Goal: find the biaxial strain in the (111) plane at which the mean nearest-neighbour distance of Sn (diamond) reaches 2.8053 Å, within 0.0004 Å. Calculations with LDA in VASP are used to answer this. Available settings for the runs: -1, -0.5, 0, +0.5 and +1 %, and no others.

At 0 %, the first calculation returns 2.8045 Å. Current result is too low, and stretching a crystal usually moves its atoms apart. That points to +1 %, which comes out at 2.8089 Å. Results at 0 % and +1 % fall on either side of the target, so the search moves to +0.5 %, between them, and gets 2.8067 Å. Between the neighbouring settings 0 % and +0.5 % the result passes 2.8053 Å, but neither run lands within tolerance. Best available is 0 % (2.8045 Å). Interpolating linearly gives about +0.18 %.